I wanted to find out which of 10 crystals of space group R3 had a Young's modulus of 219.63 GPa, within 6.00 GPa. The candidates were calculated one at a time with MACE-MPA-0 in MACE.

Before the search, the formation energy of each candidate was collected from earlier calculations:

```json
[
  {"candidate": "LiPb2BiO6", "formation energy (eV/atom)": -1.2439},
  {"candidate": "Ir3RuSi3Ge", "formation energy (eV/atom)": -0.5042},
  {"candidate": "GaIn3S6", "formation energy (eV/atom)": -0.5009},
  {"candidate": "Li2BiPO6", "formation energy (eV/atom)": -1.7419},
  {"candidate": "HfZnCdSnO6", "formation energy (eV/atom)": -2.1657},
  {"candidate": "Ga2InSb3", "formation energy (eV/atom)": -0.1434},
  {"candidate": "Al3BiO6", "formation energy (eV/atom)": -2.5867},
  {"candidate": "YAl2Ga5O12", "formation energy (eV/atom)": -2.4449},
  {"candidate": "Li2BiAsO6", "formation energy (eV/atom)": -1.5196},
  {"candidate": "Sc2GaInSe6", "formation energy (eV/atom)": -1.0129}
]
```

Among crystals of space group R3, a higher formation energy had mostly come with a lower Young's modulus in earlier results, so this trend was followed when picking candidates. The first candidate was GaIn3S6, with a calculated Young's modulus of 58.25 GPa. To bring the value up, a candidate with a lower formation energy was needed. The choice was HfZnCdSnO6, at -2.1657 eV/atom, and its result was 194.65 GPa. From a straight line through the last two results, the target corresponded to a formation energy of about -2.4706 eV/atom. Among the candidates left, YAl2Ga5O12 was nearest at -2.4449 eV/atom. Its result was 213.25 GPa. A linear estimate from the last two results placed the target at a formation energy of about -2.5407 eV/atom. The nearest candidate left was Al3BiO6 (-2.5867 eV/atom), which gave 215.49 GPa. Since this was close enough to 219.63 GPa, this crystal was the one looked for and the search ended after four runs.